The pressure that gives ZnSiN2 (R3m) a chosen band gap

For ZnSiN2 (R3m), the aim is to locate the pressure at which the band gap equals 2.084 eV within 0.020 eV. The runs below were done with GLLB-SC in GPAW. The crystal structures used here had been relaxed beforehand with PBE+D3(BJ). Calculations for this entry are available only at 0, 3, 6 and 9 GPa.

A first calculation at 0 GPa returns 1.853 eV.

The opening run sat at the end of the available range and fell short of the target. Only one direction is left to try, so 6 GPa follows, with a result of 2.032 eV.

Taking a straight line through the previous two runs, the target falls at about 7.7 GPa, and the closest setting that can be used, 9 GPa, produces 2.114 eV.

The search ends without a setting inside the tolerance. The target of 2.084 eV lies between the results for 6 GPa and 9 GPa, which are neighbours among the available settings, but both miss it. The closest is 9 GPa, with 2.114 eV. Interpolating linearly between them places the target at roughly 7.9 GPa.